For Ir (fcc), the task is to tune the share of Ir replaced by Co until the density is 17.6 g/cm³, within 0.7 g/cm³. Each setting is calculated with PBEsol in VASP. Only the settings 0, 25, 50, 75 and 100 % are available for runs.

At 25 %, the starting point, the result is 20.0 g/cm³. This is too high. A single run says nothing about which way the value moves, so we tried 75 % as well and got 13.7 g/cm³. A linear estimate from the two most recent runs gives about 44 %. The nearest available setting is 50 %, which yields 17.2 g/cm³. This lies close enough to the target value of 17.6 g/cm³, so no further runs are needed.

For reference, all of these runs are collected in the following table in the order they were carried out.

```
share replaced (%)  density (g/cm³)
25                             20.0
75                             13.7
50                             17.2
```